**Among crystals that contain aluminium, a crystal with the right band gap**

This search aims to find which of 10 crystals that contain aluminium reaches a band gap of 0.42 eV, to within 0.08 eV. The calculations use PBE+D3 in Quantum ESPRESSO, one crystal after another. What earlier calculations tell us about the mean nearest-neighbour distance of the candidates is summarised in this table.

```
candidate           mean nearest-neighbour distance (Å)
AlAs (zinc blende)                               2.4645
AlGaInSb3 (P3m1)                                 2.6989
AlP (zinc blende)                                2.3716
ZnAl (WC type)                                   2.7790
AlSb (zinc blende)                               2.6795
LiAl (WC type)                                   2.7845
AlP (wurtzite)                                   2.3696
GaAlN2 (P-4m2)                                   1.9142
AlB3P4 (Pmm2)                                    1.9171
AlBSbN (P-6m2)                                   2.0051
```

Among crystals that contain aluminium, the mean nearest-neighbour distance and the band gap tend to move in opposite directions in earlier results, so a larger mean nearest-neighbour distance points to a smaller band gap. This helps decide where to look.

The search starts with GaAlN2, which gives 2.75 eV. That is too high, so the next candidate should have a larger mean nearest-neighbour distance: AlGaInSb3, with 2.6989 Å. It gives 0.00 eV. A linear estimate places the target at a mean nearest-neighbour distance of around 2.5791 Å, so the next candidate is AlSb, whose mean nearest-neighbour distance is 2.6795 Å. It gives 1.25 eV. After three runs, the search ends without a match. Judging by the results gathered so far and the rule that steered the search, the crystal we are looking for should have its mean nearest-neighbour distance somewhere between 2.6795 Å and 2.6989 Å, yet none of the candidates still untried falls in that window. The nearest result came from AlGaInSb3, at 0.00 eV.